**Finding the strain along [100] under uniaxial stress that gives TiAlCoPt (Pmmm) a chosen transverse strain**

The question is which strain along [100] under uniaxial stress brings the transverse strain of TiAlCoPt (Pmmm) to -0.849 %, within 0.090 %. Runs with PBE in CP2K 2026.2 are used to find it. The calculations are available only at the following settings: -2, -1, +1 and +2 %.

The initial setting is -2 %. It gives 0.935 %. It is known that a crystal that is stretched in one direction usually shrinks across it. With the current value too high, this fixes the side on which the next setting lies. The run at +1 % gave -0.412 %. Following a straight line through the two latest results, the target should lie near +2.0 %. The run is made at +2 % and yields -0.788 %. The result meets the target of -0.849 % within the tolerance. No further run is needed, and the search ends after three runs.